The search asks which of 11 crystals of space group P-3m1 that contain oxygen has a mean nearest-neighbour distance of 2.096 Å, within 0.020 Å. The mean nearest-neighbour distance is calculated with PBE in SIESTA, one candidate at a time.

Each candidate's mean atomic mass was already known, and these values are collected below.

| candidate | mean atomic mass (u) |
|---|---|
| La2SeO2 | 77.76 |
| NaLiNb2O4 | 34.97 |
| K3NaCr2O8 | 26.59 |
| ScGa2InO6 | 39.52 |
| ReW2O9 | 58.16 |
| ScGaCu2O4 | 38.22 |
| AlGaHg2O4 | 70.24 |
| GaInCu2O4 | 46.95 |
| CsAu3O2 | 125.97 |
| Bi2O3 | 93.19 |
| LuGa2InO6 | 52.52 |

In earlier results for crystals of space group P-3m1 that contain oxygen, a larger mean nearest-neighbour distance mostly appears together with a higher mean atomic mass, and the search used this relation to decide which candidates to calculate.

Calculating Bi2O3 first yields a mean nearest-neighbour distance of 2.440 Å.

Being above the target, this calls for a lower mean atomic mass. The next candidate is therefore GaInCu2O4, whose mean atomic mass of 46.95 u leads to 1.934 Å.

From a straight line through the previous two points, the target should correspond to a mean atomic mass of about 61.75 u. The candidate nearest to this is ReW2O9, with 58.16 u, which gives 1.895 Å.

The result for ReW2O9 moved away from the target, against the rule of thumb, which shows that the mean atomic mass is not all that matters. The search continues from here. Since the value lies below the target, the search moves to a higher mean atomic mass and takes La2SeO2 (77.76 u), which yields 2.568 Å.

Drawing a straight line through the two most recent results places the target near a mean atomic mass of 64.01 u. The nearest remaining candidate is AlGaHg2O4 (70.24 u), which yields 2.087 Å.

With this the search ended, since this crystal meets the target of 2.096 Å, after five runs in total.